Crystals of space group I4mm selected by formation energy

Calculations with PBE in SIESTA 5.4.2, carried out for one candidate at a time, are used to find which of 13 crystals of space group I4mm has a formation energy of -1.7214 eV/atom within 0.1000 eV/atom. The candidates and their previously known mean atomic mass are as follows.

```
candidate   mean atomic mass (u)
SrYGaO4                    44.32
LuYMgO4                    50.31
SrCaMoO4                   41.09
Cu2AuPdSn2                111.32
HfAlFe2Sb                  87.78
TaNbS5                     62.02
TaVSe5                     89.54
Zr2HfCN2                   66.83
TaVO5                      44.56
La4BiSb                   147.73
LaYMgO4                    45.16
Ta2NbSiC2                  84.49
TaVS5                      56.03
```

For crystals of space group I4mm, previous results show a higher formation energy in most cases where the mean atomic mass is higher. This relation directs the search.

1. The first candidate is Cu2AuPdSn2, with a formation energy of -0.1508 eV/atom.
2. This is too high, so a crystal with a lower mean atomic mass is taken next: Zr2HfCN2, whose mean atomic mass is 66.83 u. It gives -1.6776 eV/atom.

The calculation for Zr2HfCN2 gives -1.6776 eV/atom, which meets the target of -1.7214 eV/atom. The search required two runs.